Using UPET with PET-OMAD-S, we locate the pressure at which HfTa3C4 (Pm-3m) reaches a volume per atom of 10.932 Å³ to within 0.010 Å³. The available settings are limited to 0, 2.5, 5 and 7.5 GPa.

At 0 GPa, the first calculation yields 11.201 Å³.

The current value is too high. Since pressure lowers the volume per atom, the next run uses 5 GPa and gives 11.016 Å³.

A straight line through the last two runs reaches the target at about 7.3 GPa. The nearest available setting is 7.5 GPa, which gives 10.930 Å³.

The result meets the target of 10.932 Å³ within the tolerance, so the search stops after three runs.